**Finding the right strain along [110] under uniaxial stress for the density of Sr2FeClO3 (P4/nmm)**

At what strain along [110] under uniaxial stress does the density of Sr2FeClO3 (P4/nmm) reach 4.79 g/cm³, within 0.01 g/cm³? Calculations with PBEsol in VASP answer the question. The calculations could be run only at -3, -1.5, 0, +1.5 and +3 %.

At -3 %, the first calculation yields 4.91 g/cm³. A known effect guides the next step: stretching a crystal usually lowers its density. The value so far is too high. So the search moves to 0 %. That run gives 4.86 g/cm³. The last two runs define a straight line. It hits the target at roughly +4.2 %. At +3 %, the nearest setting, the value is 4.79 g/cm³. It lies within the tolerance of the target. No further run is needed.